Goal: a transverse speed of sound of 3.173 km/s, within 0.070 km/s. Candidates: 14 crystals of space group Cm. Method: PET-OMAD-S in UPET, one candidate per run. From earlier calculations, the mean nearest-neighbour distance of each candidate is known:

| candidate | mean nearest-neighbour distance (Å) |
|---|---|
| Ga6Sb5P | 2.55 |
| ZnCdSe2 | 2.49 |
| SiGe11 | 2.44 |
| Al5In3Sb2As2P4 | 2.46 |
| AlGa2InSb3As | 2.59 |
| AlGaIn2Sb4 | 2.70 |
| ZnCd2Hg2S5 | 2.45 |
| Sr4IBr7 | 3.04 |
| Li2Ga2Se3S | 2.35 |
| Al2B4Sb2As3P | 2.16 |
| In6SbAs5 | 2.65 |
| Si6Ge5Sn | 2.39 |
| Zr2Hf2CN3 | 2.25 |
| TaNbSbPS2 | 2.48 |

In crystals of space group Cm, mean nearest-neighbour distance and transverse speed of sound mostly move in opposite directions: a larger mean nearest-neighbour distance goes with a lower transverse speed of sound. Earlier results show this, and we use it here.

The search begins with ZnCd2Hg2S5, which gives 1.770 km/s.

Below the target. Next candidate: Al2B4Sb2As3P, with a smaller mean nearest-neighbour distance of 2.16 Å. Result: 3.490 km/s.

From a straight line through the two most recent points, a mean nearest-neighbour distance of about 2.21 Å is expected to meet the target. Among those left, Zr2Hf2CN3 (2.25 Å) is nearest, and its result is 3.796 km/s.

The result for Zr2Hf2CN3 moved away from the target. This goes against the rule of thumb. So mean nearest-neighbour distance is not all that counts. The search goes on. Since the result is too high, we choose a crystal with a larger mean nearest-neighbour distance. This is Si6Ge5Sn, at 2.39 Å. Its result is 3.131 km/s.

The result is within the tolerance of the target. We have found the crystal.